### Screening films that contain antimony for a crystal with a given electron affinity

The task is to pick, from 12 films that contain antimony, a crystal with an electron affinity of 4.018 eV within 0.040 eV. We calculate the electron affinity with r2SCAN in GPAW, one candidate at a time. The following table gives the band gap of the candidates, as found in earlier calculations.

```
candidate,crystal structure,film,band gap (eV)
MgGeSb2(11-20),P3m1,8.9 Å,0.176
AlGa2Sb3(11-20),P3m1,6.6 Å,0.276
GaAlSb2(010),Pmc2_1,22.5 Å,0.813
GaIn2Sb3(010),Imm2,6.8 Å,0.234
AlGaSbAs(11-20),P3m1,4.2 Å,1.896
Al3Sb2As(010),Imm2,19.1 Å,0.934
AlBSb2(11-20),R3m,8.0 Å,0.600
AlIn2SbAs2(100),Imm2,8.5 Å,1.269
PbSbAsO6(11-20),P312,5.2 Å,3.593
Al2InSb2As(010),Cm,4.4 Å,1.744
InAlSb2(11-20),P3m1,8.9 Å,1.305
AlSb(110),zinc blende,11.0 Å,0.843
```

The choice is guided by a trend seen in earlier results for films that contain antimony: a larger band gap mostly comes with a smaller electron affinity.

Starting with AlGa2Sb3(11-20), we obtain 4.665 eV.

The value lies above the target, so the next candidate should have a larger band gap. We choose Al2InSb2As(010) (1.744 eV) and obtain 3.647 eV.

From a linear estimate based on the last two candidates, a band gap of about 1.209 eV should meet the target. The nearest remaining crystal is AlIn2SbAs2(100), with 1.269 eV, and its result is 3.830 eV.

Joining the two most recent results by a straight line, the target should lie at a band gap of roughly 0.781 eV. We therefore try GaAlSb2(010) (0.813 eV) and obtain 3.998 eV.

This crystal is the one we were looking for, found after four runs.